**Crystals that contain tantalum: matching a target shear modulus**

Which of 11 crystals that contain tantalum has a shear modulus of 188.20 GPa, within 5.00 GPa? Each candidate is calculated in turn. The calculations use PET-OMAD-S in UPET 0.3.1.

Earlier calculations supply the formation energy. The table gives it for every candidate.

```
candidate    structure  formation energy (eV/atom)
Li2TaNbSe6         R-3                     −0.7555
TaAs            I4_1md                     −0.5991
HfTa3B8         P6/mmm                     −0.8136
TaNb3V2N6        P-62m                     −1.3298
Ta2C         CdI2 type                     −0.6494
TiTaNbRu3         Pmm2                     −0.4107
Ta2Nb3C5          Amm2                     −0.2549
TaNb3Sb2As2         Cm                     −0.4425
HfTa2CN2          P3m1                     −1.1977
TaAl7CuMo2          Cm                     −0.2488
HfTaN2           P-3m1                     −1.3189
```

Earlier results for crystals that contain tantalum show a trend. Those with a higher formation energy mostly have a lower shear modulus. This guides the choice. The rule applies only to crystals that contain tantalum.

First candidate: TaAl7CuMo2. The calculation gives 86.72 GPa.

This lies below the target. The search moves to a lower formation energy. The candidate is HfTa3B8 (−0.8136 eV/atom), and it gives 191.69 GPa.

It matches the target of 188.20 GPa. The search stops after two runs.